Target: a strain normal to the plane of -1.339 %, within 0.200 %, for ZnCdO2 (Cm). Setting varied: biaxial strain in the (001) plane. Method: PBE in VASP 6.6.1. Only the settings -1.5, -0.75, +0.75 and +1.5 % can be computed.

The first run, at -0.75 %, gives 0.872 %. So far the result is too high. Because a crystal that is stretched in a plane usually gets thinner across it, the search moves to +0.75 %. The result there is -0.887 %. The step helped but did not reach the target. A run further on, at +1.5 %, yields -1.779 %. No setting meets the tolerance. The results for +0.75 % and +1.5 % bracket the target of -1.339 %, but neither lies within tolerance. The closest is +1.5 %, at -1.779 %. A straight line between the two results reaches -1.339 % at about +1.13 %.